A search through crystals of space group P4mm that contain oxygen for a wanted value of elastic constant C13

Calculations with SevenNet-0 in SevenNet, one candidate at a time, are used to find which of 14 crystals of space group P4mm that contain oxygen has an elastic constant C13 of 68.65 GPa, within 2.00 GPa.

The table below lists the formation energy for each candidate, taken from earlier calculations.

<table>
<tr><th>candidate</th><th>formation energy (eV/atom)</th></tr>
<tr><td>SrYCuAgO5</td><td>−1.71</td></tr>
<tr><td>Ba2TiPbO6</td><td>−2.43</td></tr>
<tr><td>BaCaZrTiO6</td><td>−3.15</td></tr>
<tr><td>Sr2ZrPbO6</td><td>−2.45</td></tr>
<tr><td>Li2Pt4BiAsO8</td><td>−0.98</td></tr>
<tr><td>Sr2ZrSnO6</td><td>−2.73</td></tr>
<tr><td>Sr2ZrHfO6</td><td>−3.31</td></tr>
<tr><td>LaAg2BiSe2O2</td><td>−1.33</td></tr>
<tr><td>Ba2ZrTiO6</td><td>−3.18</td></tr>
<tr><td>ZrTi2Pb3O9</td><td>−2.38</td></tr>
<tr><td>NaSnO3</td><td>−1.22</td></tr>
<tr><td>BaSrZrNbO6</td><td>−3.00</td></tr>
<tr><td>LiSnO3</td><td>−1.32</td></tr>
<tr><td>Li2Cu4BiAsO8</td><td>−1.08</td></tr>
</table>

Earlier calculations on crystals of space group P4mm that contain oxygen show that the elastic constant C13 mostly decreases as the formation energy increases. This rule, which we apply only to crystals of space group P4mm that contain oxygen, guides the choice.

Our first choice is Sr2ZrHfO6, which gives 84.07 GPa. Too high. We therefore choose Sr2ZrPbO6, whose formation energy is higher (−2.45 eV/atom), and find 70.39 GPa. Since this crystal meets the target, the search is finished after two runs.